Finding the strain along [111] under uniaxial stress that gives WO3 (ReO3 type) the wanted volume per atom

For WO3 (ReO3 type), we search for the strain along [111] under uniaxial stress that gives a volume per atom of 14.042 Å³ within 0.010 Å³, calculating each setting with PBE in VASP 6.6.1. Keep in mind that calculations are available only at -3, -1.5, 0, +1.5 and +3 %, so the answer has to be one of these settings.

Starting at 0 %, we find 14.094 Å³. So far the result is too high. Recall that stretching a crystal usually gives it more volume. Following that, we try -1.5 % next and obtain 14.037 Å³. That is within the tolerance, which ends the search after two runs. If we interpolate between the runs, we expect precisely 14.042 Å³ at about -1.37 %.